Crystals of space group F-43m: screening by mean nearest-neighbour distance

The mean nearest-neighbour distance of 11 crystals of space group F-43m is calculated one candidate at a time, with LDA in GPAW, until one comes within 0.030 Å of 2.507 Å.

The following table gives the known mean atomic mass of every candidate.

| candidate | mean atomic mass (u) |
|---|---|
| SrHfTiPbO6 | 61.72 |
| TiAlIrW | 112.73 |
| Li2AlAg | 37.18 |
| Li2CuSb | 49.80 |
| BaSrFeH6 | 31.87 |
| BaSrTiSnO6 | 48.75 |
| BaCaFeH6 | 26.59 |
| Al5CuSe8 | 59.30 |
| BaMgFeH6 | 24.84 |
| Li2AgSn | 60.12 |
| MnCoIrGe | 94.68 |

Among crystals of space group F-43m, earlier calculations indicate that those with a higher mean atomic mass generally also have a larger mean nearest-neighbour distance, and the selection was made on this basis. Starting with BaCaFeH6, the calculated value is 1.819 Å. The result lies below the target, so SrHfTiPbO6, whose mean atomic mass is higher at 61.72 u, is calculated next. It yields 2.120 Å. A straight line through the last two results puts the target at a mean atomic mass of about 106.89 u. Of the remaining candidates, TiAlIrW comes nearest, with 112.73 u, and gives 2.643 Å. By a straight line through the last two points, the target corresponds to a mean atomic mass of about 99.47 u. MnCoIrGe, with 94.68 u, is the closest of the remaining crystals and gives 2.526 Å. This crystal is therefore the one sought.